Problem: determine the biaxial strain in its plane that gives BiSbTe2Se (single layer) an effective hole mass of 0.57 mₑ ± 0.01 mₑ. Method: PBE, as run in GPAW. Only the settings 0, +1, +2 and +4 % can be computed.

A first calculation at 0 % gives 0.31 mₑ.

An extreme setting was used first, and the value it produced is below the target. Because no setting lies further out, the search proceeds inward to +2 %, which gives 0.60 mₑ.

The target is bracketed by the runs at 0 % and +2 %. At +1 %, in between, the result is 0.57 mₑ.

The result lies within the tolerance of the target value, and the search stops after three runs.